Matching a target density in ZrO2 (Pca2_1) by varying the biaxial strain in the (010) plane

The density of ZrO2 (Pca2_1) is to be brought to 5.904 g/cm³, within 0.020 g/cm³. The required biaxial strain in the (010) plane is found by runs with HSE06, done in VASP. The runs are limited to -3, -1.5, 0, +1.5 and +3 %.

The search is started at 0 %. The result is 6.035 g/cm³.

The present value is too high. The side to search is set by a known relation: stretching a crystal usually lowers its density. Accordingly +3 % is used. It yields 5.787 g/cm³.

A straight line through the last two results points to about +1.6 %. The closest available setting, +1.5 %, gives 5.914 g/cm³.

The target of 5.904 g/cm³ is therefore reached within the tolerance. The search stops here.